At which strain along [110] under uniaxial stress does the mean nearest-neighbour distance of MnSi (P2_13) reach 2.2539 Å, within 0.0007 Å? Calculations with PBEsol in VASP answer this. The accessible settings are limited to -2.4, -1.2, 0, +1.2 and +2.4 %.

A first run at 0 % yields 2.2599 Å. With the value too high and given that stretching a crystal usually moves its atoms apart, the next run uses −1.2 %. It gives 2.2559 Å. The last step fell short in the right direction, so −2.4 %, further on, comes next: 2.2524 Å. No setting meets the tolerance. The target 2.2539 Å lies between the results for −2.4 % and −1.2 %, but neither is close enough. The nearest is −2.4 %, with 2.2524 Å. Linear interpolation reaches the target at about −1.9 %.

The following table collects each run described, in chronological order.

| strain (%) | mean nearest-neighbour distance (Å) |
|---|---|
| 0 | 2.2599 |
| −1.2 | 2.2559 |
| −2.4 | 2.2524 |